For CdCu2SnO4 (P-3m1), the question is which biaxial strain in the (0001) plane gives a density of 5.71 g/cm³ within 0.01 g/cm³. It is answered with PET-OMat-S calculations, run in UPET. Only the settings -0.75, 0, +0.75 and +1.5 % are available for runs.

At 0 %, the first run yields 5.80 g/cm³. Here the value is too high, and stretching a crystal usually lowers its density. This points to +1.5 % as the next setting, which yields 5.69 g/cm³. The target falls between the values at 0 % and +1.5 %. A run at +0.75 %, between the two, gives 5.75 g/cm³. Neither of the adjacent settings +0.75 % and +1.5 % gives a result within the tolerance, although the target of 5.71 g/cm³ lies between them. The nearer one is +1.5 %, with 5.69 g/cm³. If the result varied linearly between them, the target would be reached at about +1.25 %.